The volume per atom of Si5Ge (P3m1) was to be brought to 20.62 Å³, within 0.03 Å³, by choosing the strain along [0001] under uniaxial stress. Each run used PBE in VASP. Runs were possible only at -2, -1, 0, +1 and +2 %.

At 0 %, the first run gave 20.90 Å³. It is known that stretching a crystal usually gives it more volume. Because the current value was too high, -1 % was chosen next. It gave 20.76 Å³. A linear estimate from the last two runs put the target near -2.0 %. The run at -2 %, the closest setting available, gave 20.62 Å³. The tolerance was met at this point, and the search for 20.62 Å³ was complete.